A search of crystals of 5 elements for a chosen bulk modulus

Calculations with PET-OMAD-S in UPET 0.3.1 are used, one candidate at a time, to find which of 11 crystals of 5 elements reaches a bulk modulus of 26.78 GPa, allowing 5.00 GPa.

The table below lists the mean nearest-neighbour distance for each candidate, taken from earlier calculations.

| candidate | structure | mean nearest-neighbour distance (Å) |
|---|---|---|
| AlGaIn4As5P | Cm | 2.5237 |
| Mg2Zn3CdSe5S | P3m1 | 2.4779 |
| Sr3Al6InCd2Sb3 | P31m | 2.8088 |
| Al2GaInBAs5 | R3m | 2.3645 |
| Sr3Ca3ZnAu2Hg | Amm2 | 3.1391 |
| Na6AsPSe4S4 | P1 | 2.4477 |
| Al7InSb3As2P3 | Pm | 2.4478 |
| YAlGaInN4 | Cm | 1.9767 |
| YSc3Al3In2N9 | P31m | 2.1480 |
| Sc2AlGaB2N6 | Cm | 1.7268 |
| Al2Ga2InAs3P2 | Pm | 2.4159 |

For crystals of 5 elements, earlier calculations indicate that where the mean nearest-neighbour distance is larger, the bulk modulus is mostly lower. This trend steers the search. The first candidate is Al7InSb3As2P3, with a calculated bulk modulus of 62.45 GPa. To bring the result down, a crystal with a larger mean nearest-neighbour distance is needed, and Sr3Al6InCd2Sb3, with a mean nearest-neighbour distance of 2.8088 Å, gives 41.19 GPa. A linear estimate through the previous two points places the target at a mean nearest-neighbour distance near 3.0535 Å. Of the untried candidates, Sr3Ca3ZnAu2Hg with 3.1391 Å lies closest and comes out at 31.59 GPa. The result lies within the allowed deviation from the target, and this crystal ends the search.